The target is a mean nearest-neighbour distance of 2.6434 Å, with a tolerance of 0.0200 Å. We compute candidates from 12 crystals that contain vanadium one after the other, using SevenNet-0 in SevenNet. We start from the mean atomic mass, which is known for all candidates:

```
candidate  structure  mean atomic mass (u)
TaV2MoSe6         R3                    85
NbVC2         P4/mmm                    42
ZrVCN            R3m                    42
Nb3VO8          P2/m                    38
Nb5VPt2        P-4m2                   113
VMo2Si5Ge         Cm                    51
V4N            Pm-3m                    44
Li2VFeS4        C2/m                    31
VCr2N3         P-6m2                    33
Zr3Hf2VN6         C2                    64
YV2InO8          I-4                    36
TiVSi2Ge2         C2                    50
```

The choice follows a trend seen in earlier results for crystals that contain vanadium. Those with a higher mean atomic mass mostly also have a larger mean nearest-neighbour distance. We start with VMo2Si5Ge. The calculation gives 2.5755 Å. The result lies below the target. We move to a higher mean atomic mass and choose Zr3Hf2VN6 (64 u), which yields 2.2299 Å. Against the rule of thumb, Zr3Hf2VN6 takes us further from the target, so the mean atomic mass alone does not decide. The search goes on. Since the result is too low, we go to a higher mean atomic mass: Nb5VPt2, at 113 u, gives 2.6341 Å. This crystal matches the target of 2.6434 Å, and the search stops after three runs.